Searching crystals of space group P3m1 for a target density

The target is a density of 5.83 g/cm³, within 0.20 g/cm³, and the candidates are 15 crystals of space group P3m1. Calculations with SevenNet-l3i5 in SevenNet are run for one candidate after another.

For all candidates, the mean atomic mass is available before the search begins. The values are as follows.

```
candidate,mean atomic mass (u)
Si11C,26.7
MnCoMo2Ge2,75.2
AlCo2Ag2Sb,80.4
Cd4TeSeS2,90.0
TiMoN,52.6
SiGe3Pb2,110.1
Al2GaAs3,58.1
Mg3CdO4,31.2
Si5Ge6Pb,65.3
MgCdSeS,61.9
ZnCd2HgTe4,125.1
MgZn2CuO4,35.3
In3As2P,87.5
Zn2CdHg3S6,86.4
Si2GeSnC2,45.3
```

The choice of candidates is guided by earlier results for crystals of space group P3m1: there, a higher mean atomic mass mostly comes with a higher density. The first crystal to be calculated is Mg3CdO4, and the result is 3.86 g/cm³. Since the value is too low, a candidate with a higher mean atomic mass is chosen next. This is Si5Ge6Pb, whose mean atomic mass is 65.3 u, and its result is 4.59 g/cm³. The last two results, joined by a straight line, meet the target at a mean atomic mass of about 123.2 u. Of the remaining crystals, ZnCd2HgTe4 (125.1 u) is closest. It gives 5.96 g/cm³. This value matches 5.83 g/cm³ within the tolerance, so this crystal is the one that was looked for.